This record covers a search among 13 films that contain nickel for a density of states near the Fermi level of 0.562 states/eV per atom within 0.040 states/eV per atom. The density of states near the Fermi level of each candidate was calculated individually, using LDA in Quantum ESPRESSO.

From earlier calculations, the mean nearest-neighbour distance was available for every candidate:

| candidate | crystal structure | film | mean nearest-neighbour distance (Å) |
|---|---|---|---|
| MnFe2Ni(110) | P4/mmm | 3.4 Å | 2.388 |
| Ni2CuPt2Ir(001) | – | 12 Å, Ir at the surface | 2.502 |
| NiPd(10-10) | R-3m | 5.3 Å | 2.451 |
| Fe3CoNiPd(010) | Amm2 | 7.1 Å | 2.410 |
| CoNiSi4(11-20) | R-3m | 5.6 Å | 2.270 |
| InNi4Sb(11-20) | P-6m2 | 6.3 Å | 2.487 |
| TiNiCu(110) | I4mm | 4.3 Å | 2.330 |
| Ni3Mo(100) | Pmmn | 8.3 Å | 2.435 |
| CoNi2Pd3(100) | C2/m | 6.4 Å | 2.485 |
| FeNi3(111) | Cu3Au type | 8.0 Å | 2.388 |
| Mg3Ni2O5(110) | – | 8 Å, Ni at the surface | 1.849 |
| TiNi(001) | Cmcm | 13.8 Å | 2.471 |
| FeNiB2(010) | Amm2 | 5.6 Å | 1.893 |

For films that contain nickel, earlier results indicated that the density of states near the Fermi level was mostly higher where the mean nearest-neighbour distance was larger. The search made use of this.

1. The first candidate was MnFe2Ni(110), with a density of states near the Fermi level of 1.595 states/eV per atom.
2. To bring the value down, a smaller mean nearest-neighbour distance was needed. Mg3Ni2O5(110), at 1.849 Å, was calculated and returned 0.392 states/eV per atom.
3. By linear estimate, the target corresponded to a mean nearest-neighbour distance of about 1.925 Å. FeNiB2(010) was the closest remaining match at 1.893 Å and gave 0.590 states/eV per atom.

This crystal matched the requirement, and the search ended after three runs.